We want to find, among 10 crystals that contain chlorine, a crystal with a heat capacity at 300 K of 24.08 J/(K·mol of atoms), allowing 0.10 J/(K·mol of atoms) either way. The heat capacity at 300 K is calculated for one candidate after another with PBEsol in Quantum ESPRESSO 7.5. Earlier calculations give the volume per atom for every candidate, as shown in the following table.

| candidate | structure | volume per atom (Å³) |
|---|---|---|
| CsCdCl3 | cubic perovskite | 28.26 |
| SrClF | P4/nmm | 19.22 |
| TlCl | rock salt | 31.52 |
| AgCl | rock salt | 20.22 |
| Na4ICl3 | Pm-3m | 25.31 |
| CsCl | CsCl type | 33.54 |
| SrHCl | P4/nmm | 18.78 |
| CaCl2 | Pnnm | 27.66 |
| KNa3Cl4 | Pm-3m | 24.52 |
| PbClF | P4/nmm | 19.77 |

A useful pattern from earlier results: among crystals that contain chlorine, a larger volume per atom mostly comes with a higher heat capacity at 300 K. We will use this as a guide.

Starting with TlCl, we get a heat capacity at 300 K of 26.06 J/(K·mol of atoms).

We are above the target, so we go to CaCl2, whose volume per atom of 27.66 Å³ is smaller. This gives 24.13 J/(K·mol of atoms).

This is within the tolerance of the target, so this crystal is the one we were looking for.